The task is to find the biaxial strain in the (110) plane at which ZrHfNbN3 (I4mm) has an in-plane stress of -12.612 GPa, within 2.000 GPa. Each trial is a PBEsol calculation in VASP 6.6.1. It should be borne in mind that the computations are limited to -2, -1, +1 and +2 %.

At +2 % the calculation gives 11.981 GPa. As the current value is too high and more stretching needs more tensile stress, the search moves to -1 %. This gives -7.433 GPa. The straight line through the last pair of points crosses the target at about -1.8 %, so the next run is at -2 %, the nearest setting. It yields -16.000 GPa. Between -2 % and -1 % there are no further settings, and although their results straddle -12.612 GPa, neither is close enough. We report -2 % as the closest, at -16.000 GPa. Drawing a straight line between the two results, the target would be met at about -1.6 %.